Among 11 crystals that contain scandium, find one with a Debye temperature of 373.72 K to within 20.00 K. Each candidate needs its own PET-OMAD-S calculation in UPET 0.3.1.

The table below gives the known mean atomic mass of each candidate.

| candidate | mean atomic mass (u) |
|---|---|
| ScAlGaN3 (I4mm) | 30.61 |
| Sc5AlN6 (R32) | 27.98 |
| ScRh3 (Cu3Au type) | 88.42 |
| ScAlP2 (R-3m) | 33.47 |
| YScB4N6 (Cm) | 21.76 |
| YSc5N6 (P-3m1) | 33.14 |
| Sc4InN5 (I4/m) | 36.47 |
| ScTi7 (P-6m2) | 47.50 |
| ScAgTeS (Pmm2) | 78.12 |
| ScAu (CsCl type) | 120.96 |
| La3Lu4ScS12 (Pm) | 77.31 |

Among crystals that contain scandium, a higher mean atomic mass mostly goes with a lower Debye temperature. We use this to choose the next candidate.

We begin with ScAgTeS. It gives 269.44 K.

A lower mean atomic mass should bring the value up. So we try La3Lu4ScS12, at 77.31 u. The result is 207.25 K.

This goes the wrong way. La3Lu4ScS12 breaks the rule of thumb, which shows that the mean atomic mass alone does not decide. The search continues. A lower mean atomic mass should bring the value up. So we try ScTi7, at 47.50 u. The result is 374.38 K.

This crystal meets the target of 373.72 K. The search is complete.